## Search over biaxial strain in the (001) plane for a set volume per atom in MgZnO2 (Cm)

At what biaxial strain in the (001) plane does the volume per atom of MgZnO2 (Cm) reach 11.94 Å³, within 0.02 Å³? Calculations with PBEsol in VASP answer this. Runs are available only at -1.6, -0.8, 0, +0.8 and +1.6 %.

First run: 11.68 Å³ at -1.6 %. So far the result is too low. Since stretching a crystal usually gives it more volume, the search moves to 0 %. The value there is 11.86 Å³. A straight line through the last two runs reaches the target at about +0.71 %. The nearest available setting is +0.8 %. It gives 11.94 Å³. The search ends here, after three runs. The result is within the tolerance.